Which of 14 crystals that contain vanadium has a mean nearest-neighbour distance of 2.00 Å, within 0.03 Å? We calculated the mean nearest-neighbour distance one candidate at a time with PBEsol in GPAW.

The candidates and their known mean atomic mass are as follows.

| candidate | structure | mean atomic mass (u) |
|---|---|---|
| TaVC2 | Imm2 | 64.0 |
| TaNbV2N4 | Pmm2 | 54.0 |
| Hf2VRh | Cmmm | 127.7 |
| TaNb2VN4 | Pmm2 | 59.2 |
| Sc2V2CuIr | P4/mmm | 74.6 |
| HfV3O8 | P-4m2 | 38.3 |
| V2CoNiSi2 | R3m | 45.9 |
| TiNb2VO8 | Pmmm | 34.4 |
| YVO3 | Imma | 37.6 |
| NbVN2 | P-3m1 | 43.0 |
| VMo2 | I4/mmm | 80.9 |
| VRh3 | Cu3Au type | 89.9 |
| HfVSe4 | Cmmm | 90.9 |
| Ti2V2SiGe3 | Fmm2 | 55.4 |

The choice is guided by earlier results for crystals that contain vanadium, in which a higher mean atomic mass mostly came with a larger mean nearest-neighbour distance.

The search began with TaNb2VN4, with a result of 2.16 Å. The value is above the target, and the next candidate therefore has a lower mean atomic mass. For V2CoNiSi2, with 45.9 u, the result is 2.32 Å. The result for V2CoNiSi2 moved away from the target, against the rule of thumb, so the mean atomic mass is clearly not all that counts. We continued the search nonetheless. Since the result is too high, we chose TiNb2VO8, whose mean atomic mass is lower at 34.4 u, and obtained 1.98 Å. This lies within the tolerance around the target of 2.00 Å, so this crystal is the one sought, found after three runs.